Band gap across sheets that contain hafnium: finding a match to the target

Out of 12 sheets that contain hafnium, which one has a band gap of 2.125 eV within 0.090 eV? Candidates are calculated one at a time with optB88-vdW in SIESTA 5.4.2 to answer this. The candidates and their mean nearest-neighbour distances, as obtained in earlier calculations, are as follows:

```json
[
  {"candidate": "HfSn2Se6", "form": "single layer", "mean nearest-neighbour distance (Å)": 2.7382},
  {"candidate": "Zr2HfSe6", "form": "single layer", "mean nearest-neighbour distance (Å)": 2.6984},
  {"candidate": "HfSe2", "form": "single layer", "mean nearest-neighbour distance (Å)": 2.6889},
  {"candidate": "HfBrN", "form": "2 layers", "mean nearest-neighbour distance (Å)": 2.3392},
  {"candidate": "ZrHfSb2ICl", "form": "single layer", "mean nearest-neighbour distance (Å)": 2.7536},
  {"candidate": "Zr2HfSnO8", "form": "single layer", "mean nearest-neighbour distance (Å)": 2.1194},
  {"candidate": "ZrHfP2ICl", "form": "single layer", "mean nearest-neighbour distance (Å)": 2.6331},
  {"candidate": "ZrHfBi2ICl", "form": "single layer", "mean nearest-neighbour distance (Å)": 2.7942},
  {"candidate": "ZrHfO4", "form": "single layer", "mean nearest-neighbour distance (Å)": 2.1094},
  {"candidate": "HfS2", "form": "single layer", "mean nearest-neighbour distance (Å)": 2.5567},
  {"candidate": "ZrHfS4", "form": "2 layers", "mean nearest-neighbour distance (Å)": 2.5585},
  {"candidate": "ZrHfSe2S2", "form": "single layer", "mean nearest-neighbour distance (Å)": 2.5964}
]
```

The choice of candidates is guided by earlier results for sheets that contain hafnium, in which a larger mean nearest-neighbour distance has mostly gone together with a smaller band gap. HfS2 was calculated first and gives a band gap of 1.244 eV. That is too low, so the next candidate should have a mean nearest-neighbour distance that is smaller: HfBrN, with 2.3392 Å. It gives 2.072 eV. That matches the target of 2.125 eV, and the search ends after two runs.